The pressure giving a band gap of 1.9 eV ± 0.1 eV for AlB3N4 (Pmm2) is sought. Runs are made with PBEsol+D3(BJ) in GPAW 26.7.0. Geometries: relaxed earlier with PBE+D3(BJ). Runs are possible only at the following settings: 0, 2, 4 and 8 GPa.

Starting at 4 GPa, a value of 2.1 eV is found. Too high, but one run does not show which way to go. At 8 GPa, 1.9 eV is obtained. This falls within the tolerance, so no further settings were tried.